Finding the strain along [010] under uniaxial stress that gives Zn3Cd (Pmm2) a chosen mean nearest-neighbour distance

For Zn3Cd (Pmm2), we look for the strain along [010] under uniaxial stress at which the mean nearest-neighbour distance equals 2.743 Å within 0.002 Å. Each run uses PBE in VASP 6.6.1. Our calculations admit no settings other than -1.6, -0.8, 0, +0.8 and +1.6 %.

We begin at 0 % and obtain 2.755 Å.

The value so far is too high. Since stretching a crystal usually moves its atoms apart, the next run moves to -0.8 %, which gives 2.743 Å.

This lies within the tolerance, and the search ends after two runs.